Using SevenNet-l3i5 in SevenNet, we work through 10 crystals that contain zinc, one at a time, in search of a volume per atom of 13.9 Å³ within 0.5 Å³. We start from the known mean atomic mass of the candidates, listed below.

| candidate | mean atomic mass (u) |
|---|---|
| ZnPd (CsCl type) | 85.90 |
| Zn3Pt3SnSb (Pmm2) | 127.73 |
| CdZnS2 (P-4m2) | 60.48 |
| La4MgZnO8 (Cmmm) | 55.24 |
| MgZn3O4 (P3m1) | 35.56 |
| ZnTe (wurtzite) | 96.49 |
| ZnCuSi2O6 (R3) | 28.11 |
| ZnSnO2 (R-3m) | 54.02 |
| Mg3Zn2Cd3O8 (Pmm2) | 41.81 |
| ZnCuO2 (I4_1/amd) | 40.23 |

Among crystals that contain zinc, a higher mean atomic mass mostly goes with a larger volume per atom, according to earlier results. The search uses this to pick the next candidate.

We begin with ZnCuO2, which gives 9.8 Å³. We continue with CdZnS2, whose mean atomic mass is higher at 60.48 u, because the last result is too low. This yields 23.0 Å³. A linear estimate from the last two results places the target near a mean atomic mass of 46.52 u. The nearest remaining candidate is Mg3Zn2Cd3O8 (41.81 u), which yields 11.3 Å³. From a linear estimate through the last two results, the target lies at a mean atomic mass of about 45.96 u. The closest remaining crystal, ZnSnO2 (54.02 u), gives 13.0 Å³. Drawing a straight line through the two latest results, we expect the target at a mean atomic mass of about 60.48 u. We take La4MgZnO8, at 55.24 u the closest left, and obtain 14.0 Å³. This crystal is the one the search looks for, so it ends here.